Finding the biaxial strain in the (001) plane at which MgZnCd2Te4 (I-4) reaches a target band gap

The aim of this numerical experiment is to find the biaxial strain in the (001) plane at which the band gap of MgZnCd2Te4 (I-4) reaches 2.525 eV, within 0.002 eV, using TASK calculations in GPAW. The structures used here were not relaxed in the present calculations but had previously been relaxed with PBE. Only the settings -1, -0.5, 0, +0.5 and +1 % are admissible in the runs, which means that the search proceeds over these values alone.

At +1 %, the starting point of the search, the result is 2.429 eV. With the first run placed at the outermost setting and its result below the target, every remaining candidate lies on one side. The next step is 0 %, and it gives 2.517 eV. Since the previous step was in the right direction but too short, we proceed to -0.5 %, where the result is 2.524 eV. The result therefore agrees with the target of 2.525 eV within the tolerance, and no further runs are needed.